We wish to identify which of 11 crystals that contain tellurium comes within 0.005 mₑ of an effective electron mass of 0.069 mₑ. Each candidate is calculated separately in SIESTA 5.4.2 with PBE+D3. For each candidate, the band gap is known from earlier calculations and is shown below.

| candidate | structure | band gap (eV) |
|---|---|---|
| Be3Cd4Te6Se | Cm | 1.4 |
| Cd6TeSeS4 | R3 | 0.9 |
| AlAgTe2 | I-42d | 1.3 |
| MgHgTeSe | R3m | 0.5 |
| Zn5Te4Se | R3m | 0.8 |
| Cd2PbTe3 | P3m1 | 1.1 |
| MgZnTe2 | P-4m2 | 1.7 |
| MgZn2CdTe4 | P-4m2 | 1.4 |
| La2TeS2 | I4/mmm | 1.0 |
| InAgTeS | I2_12_12_1 | 0.4 |
| Zn2TeSe | P3m1 | 0.6 |

Within crystals that contain tellurium, earlier results show that the effective electron mass is mostly larger when the band gap is larger. This observation guides the choice that follows.

1. The first candidate is Cd6TeSeS4, with a calculated effective electron mass of 0.106 mₑ.
2. We are above the target, so we look for a smaller band gap. The choice falls on Zn5Te4Se, with 0.8 eV, which gives 0.097 mₑ.
3. The last two results define a straight line, which reaches the target at a band gap of approximately 0.5 eV. The remaining candidate nearest to this is MgHgTeSe, with 0.5 eV, and it gives 0.067 mₑ.

Since the value lies within the tolerance, this is the crystal we set out to find. In total the search required three runs.